## Picking a crystal with a given formation energy from crystals of space group Pc that contain sulfur

We are looking for a crystal among 13 crystals of space group Pc that contain sulfur with a formation energy of -0.9823 eV/atom, give or take 0.0400 eV/atom. Each candidate is calculated in turn with PBEsol in GPAW.

We start from the mean nearest-neighbour distance of the candidates, which earlier calculations have already provided.

```
candidate     mean nearest-neighbour distance (Å)
Ru2SnSeS2                                   2.357
Ga2Cu2Te3S                                  2.424
ZrSnTeSeS2                                  2.611
GeSeS                                       2.285
Li2MgSnSe3S                                 2.459
Li2MnSnS4                                   2.386
ZrHfS4                                      2.511
TiSnS4                                      2.454
HfTiS4                                      2.432
Cu3PS4                                      2.162
Li2MgSnSe2S2                                2.445
Li2ZnSnS4                                   2.356
Ga2Cu2SeS3                                  2.298
```

For crystals of space group Pc that contain sulfur, earlier results suggest that the mean nearest-neighbour distance and the formation energy tend to move in opposite directions: a larger mean nearest-neighbour distance mostly means a lower formation energy. That guides which candidate to try.

We start with Ru2SnSeS2, which gives -0.4541 eV/atom. That is too high, so we pick a crystal with a larger mean nearest-neighbour distance next: Li2MgSnSe3S, whose mean nearest-neighbour distance is 2.459 Å. It gives -0.9555 eV/atom. The result falls inside the tolerance, so this crystal is the one we were after.